This search looks for the pressure that gives InAlSb2 (P-4m2) a mean nearest-neighbour distance of 2.6748 Å, with a tolerance of 0.0070 Å. All runs use LDA in CP2K. Runs are available only at 0, 2, 4 and 8 GPa.

The run at 0 GPa comes first and gives 2.6887 Å.
So far the value was too high. The next setting, 2 GPa, lies on the side indicated by the fact that pressure usually brings the atoms closer together. Its result was 2.6561 Å.
Between the adjacent settings 0 GPa and 2 GPa, the result passes the target of 2.6748 Å. Both values miss the tolerance. The best available is 0 GPa, giving 2.6887 Å. Interpolating linearly, the target would be reached at about 0.9 GPa.